## Crystals of four elements screened by density

Which of 8 crystals of four elements has a density of 7.8 g/cm³, within 0.1 g/cm³? The density is calculated with PBE+D3(BJ) in GPAW, one candidate at a time.

The known mean atomic masses of the candidates are listed below.

```
candidate   structure  mean atomic mass (u)
Ta2NbMoSe8       P3m1                 98.54
ZrPbBr2O2        P4mm                 81.70
Cs2CuSbF6      P4/mmm                 56.51
ZrNbTeS3         P3m1                 67.98
HfTaTe2S2        P2/m                113.13
Nb3VTe4Se4       P3m1                 96.33
BiSbTe2Se          Cm                132.98
W2Mo2Te7S          Pm                123.74
```

Previous results for crystals of four elements suggest a link: a higher mean atomic mass mostly comes with a higher density. The choice of candidates follows this.

The first candidate is HfTaTe2S2. Its density comes out as 8.0 g/cm³. Since the value is too high, Ta2NbMoSe8 is chosen next for its lower mean atomic mass, 98.54 u. It gives 7.8 g/cm³. This crystal meets the target, which ends the search after two runs.